For B8SbAsP6 (Amm2), the question is which strain along [001] under uniaxial stress gives a mean nearest-neighbour distance of 1.9644 Å, with a tolerance of 0.0008 Å. The runs use r2SCAN in VASP 6.6.1. Calculations are available only at -3.6, -2.4, -1.2 and 0 %.

A first run at 0 % yields 1.9797 Å. So far the value is too high. It is known that stretching a crystal usually moves its atoms apart, and this points to −1.2 % as the next setting. The calculation there gives 1.9741 Å. On a straight line through the last two runs, the target falls at roughly −3.3 %. The next run is therefore at −3.6 %, which gives 1.9640 Å. The target is reached within the tolerance, and the search finishes here.

Each of the runs described so far appears in the table below, in the order in which it was carried out.

| strain (%) | mean nearest-neighbour distance (Å) |
|---|---|
| 0 | 1.9797 |
| −1.2 | 1.9741 |
| −3.6 | 1.9640 |